Selection of crystals that contain oxygen by minimum direct gap

The question considered here is which of 13 crystals that contain oxygen has a minimum direct gap of 5.1 eV, within 0.2 eV. The minimum direct gap is calculated for one candidate at a time with optB88-vdW in VASP 6.6.1. Before these calculations, the structures were relaxed with a different method, PBEsol.

As a guide, the table below gives the mean atomic mass, which is known for every candidate:

```
candidate      structure  mean atomic mass (u)
ScCuSO               R3m                 39.14
Al2SiGeO7             Cm                 24.24
AlGa2InO6             R3                 37.72
Li4TaNb2BiO12         R3                 39.77
Li2TaNbO6            R-3                 38.37
SiO2              P6_222                 20.03
ScAuO2          P6_3/mmc                 68.48
ZrTiO4              Cmmm                 33.85
Al2O3               C2/m                 20.39
Lu2Si2O7            C2/m                 47.10
W3MoO12             Pmm2                 52.47
Ba3Ti2PbO9          Cmmm                 57.26
HfTiO4             I-4m2                 48.39
```

Among crystals that contain oxygen, a higher mean atomic mass has generally gone together with a smaller minimum direct gap in earlier results, and the search makes use of this.

The search begins with ScAuO2. Its minimum direct gap is calculated to be 2.0 eV.

As the result falls short of the target, the next candidate should have a lower mean atomic mass. Li4TaNb2BiO12, with 39.77 u, gives 2.1 eV.

Being too low, this result points to a crystal with a lower mean atomic mass. The choice falls on SiO2 (20.03 u), which yields 5.7 eV.

Drawing a straight line through the last two points, one expects the target at a mean atomic mass of roughly 23.32 u. Al2SiGeO7, with 24.24 u, lies nearest to this and yields 3.8 eV.

On a linear estimate from the two most recent results, the target corresponds to a mean atomic mass near 21.36 u. The closest remaining candidate is Al2O3, at 20.39 u. Its result is 5.0 eV.

This crystal is the one sought, and the search concludes after five runs.